### The biaxial strain in the (100) plane at which TiSi (Cmmm) attains a prescribed minimum optical phonon frequency

At which biaxial strain in the (100) plane does TiSi (Cmmm) reach a minimum optical phonon frequency of 132 cm⁻¹, within 1 cm⁻¹? This is answered with PBEsol calculations in GPAW 26.7.0. Only the settings -0.5, 0, +0.5 and +1 % are available for calculation.

A first calculation at 0 % gives 150 cm⁻¹.

The value lies too high. To find which way to go, the next run is at +0.5 %, and it gives 141 cm⁻¹.

A straight line through the last two runs reaches the target at about +1.00 %. The nearest available setting is +1 %, which gives 132 cm⁻¹.

This is within the tolerance. The search is complete.